The target is a shortest interatomic distance of 3.252 Å for Hf (hcp), to within 0.002 Å. Runs with PBEsol in the unnamed code at different values of the isotropic strain are used to locate it. Only the settings -1.98, -1.29, 0, +0.74, +1.18, +3.46, +4.62, +5.08 and +5.25 % were available for the runs.

At 0 %, the starting point, the result is 3.095 Å. With the value too low, the choice of the next setting follows from the fact that stretching the lattice lengthens the bonds. Accordingly, +1.18 % is tried next, and it yields 3.131 Å. A straight line through the last two runs reaches the target at about +5.15 %. The nearest available setting is +5.08 %, which gives 3.252 Å. The result is close enough to the target of 3.252 Å, and the search stops after three runs.